Using PBEsol in the unnamed code, we look for the biaxial strain in the plane normal to [001] at which TiO2 (rutile) has a pressure of -1.3 GPa, give or take 0.3 GPa. The settings we can compute are limited to +0.6, +1.2, +2.4 and +3 %.

The starting point is +2.4 %, with a result of -5.3 GPa.

The value so far is too low. Since stretching a crystal lowers the pressure in it, the next setting to try is +0.6 %, which gave -1.4 GPa. That falls within the tolerance, which finishes the search after two runs.